# Screening films that contain mercury for a target ionisation energy

The aim of this numerical experiment is to find, among 9 films that contain mercury, one whose ionisation energy is 5.83 eV within 0.02 eV. The ionisation energy is calculated with LDA in VASP 6.6.1, one candidate at a time. Before these calculations, the crystal structures had been relaxed with PBEsol. Values of the band gap from earlier calculations are available for all candidates and are listed below.

| candidate | crystal structure | film | band gap (eV) |
|---|---|---|---|
| Hg2TeSe(110) | Pmc2_1 | 11.6 Å | 0.3 |
| Hg2TeS(11-20) | P3m1 | 8.8 Å | 0.8 |
| Ga2HgSe2(010) | C2/m | 9.3 Å | 0.7 |
| MgZnHgTe3(100) | Imm2 | 11.2 Å | 1.1 |
| ScGaHgO4(11-20) | R3m | 6.7 Å | 1.6 |
| Hg6Te5Se(010) | Cm | 13.7 Å | 0.2 |
| Hg2SeS(11-20) | P3m1 | 4.3 Å | 1.4 |
| CdHgTeSe(11-20) | P3m1 | 6.7 Å | 1.2 |
| Zn3CdHgSe5(100) | Imm2 | 8.2 Å | 1.1 |

Earlier results for films that contain mercury show that those with a larger band gap mostly also have a higher ionisation energy, and this guides the choice of the next candidate.

The search starts with Ga2HgSe2(010), whose ionisation energy is calculated to be 5.21 eV. The result is below the target, so we continue with Hg2SeS(11-20), a candidate with a larger band gap (1.4 eV), and obtain 5.72 eV. From the last two results on a straight line, the target lies at about 1.6 eV in band gap. The run on ScGaHgO4(11-20) (1.6 eV) gives 6.65 eV. In total, three runs were carried out, and the search ends without locating the wanted crystal. From the trend in the results and the guiding rule, its band gap ought to lie between 1.4 eV and 1.6 eV, but the remaining candidates all fall outside this window. The nearest value found belongs to Hg2SeS(11-20) and amounts to 5.72 eV.